Which of 13 crystals that contain phosphorus has a formation energy of -0.130 eV/atom, within 0.010 eV/atom? We calculate the formation energy with PBEsol+D3 in SIESTA, one candidate at a time. Here is the mean nearest-neighbour distance for each candidate, as found in earlier calculations.

| candidate | mean nearest-neighbour distance (Å) |
|---|---|
| GaInSbP (Ima2) | 2.5192 |
| AlIn4BiP4 (Cm) | 2.5152 |
| Ga3P2N (Cc) | 2.0988 |
| SiBPN4 (R3) | 1.5029 |
| In6SbAs3P2 (Cm) | 2.6010 |
| GaInP2 (P3m1) | 2.4078 |
| MgCdGe2P4 (I-4) | 2.3831 |
| P2Te2Se (R-3m) | 2.7104 |
| In4SbAsP2 (P-4m2) | 2.6050 |
| AlIn4SbAs3P (P1) | 2.5288 |
| In3AsP2 (Cm) | 2.5599 |
| Al2In4SbAs3P2 (P1) | 2.4868 |
| Ga6Sb2As3P (P1) | 2.4476 |

Among crystals that contain phosphorus, earlier results show that the formation energy is mostly higher when the mean nearest-neighbour distance is larger. This guides our choice of candidate.

Our first calculation is for GaInP2, with a result of -0.256 eV/atom. We are below the target, so we go to In3AsP2, whose mean nearest-neighbour distance of 2.5599 Å is larger. This gives -0.198 eV/atom. Since the value falls short, we look for a larger mean nearest-neighbour distance. In4SbAsP2 has 2.6050 Å, and its result is -0.132 eV/atom. We are now close enough to the target of -0.130 eV/atom, and this crystal is the one we wanted.